We determine the biaxial strain in the (11-20) plane at which SnPbCl4 (R-3m) attains a volume per atom of 28.26 Å³ to within 0.04 Å³, using MACE-MPA-0 in MACE 0.3.16. Only the settings -3.6, -2.4, -1.2 and 0 % are admissible for the calculations.

The first run, at 0 %, gives 28.81 Å³.

The value obtained so far is too high. It is known that stretching a crystal usually gives it more volume, so the search moves to −2.4 % and obtains 28.27 Å³. No further adjustment is required, as this result meets the tolerance.